For La4Zr3O12 (R-3), the aim is to find the share of Zr replaced by Hf at which the lattice parameter c comes to 26.848 Å within 0.009 Å. Calculations with MACE-MPA-0, carried out in MACE, settle the matter. Only the settings 0, 33.3, 66.7 and 100 % are open to calculation, which means that the value in question has to be located within this fixed set.

A first calculation at 100 % yields 26.673 Å. Since the first run used a boundary setting and fell short of the target, there was no choice about the direction in which to proceed. The following run, with 66.7 %, gave 26.756 Å. On a linear estimate based on the last two runs the target lies at roughly 30 %. Of the settings available, 33.3 % comes closest, and there the result is 26.760 Å. Moving on in the same direction, as the last step did not go far enough, we reach 0 %, where the calculation gives 26.850 Å. This meets the target 26.848 Å within the tolerance, which concludes the search after four runs. If one interpolates between the runs, the value of exactly 26.848 Å corresponds to about 0.7 %.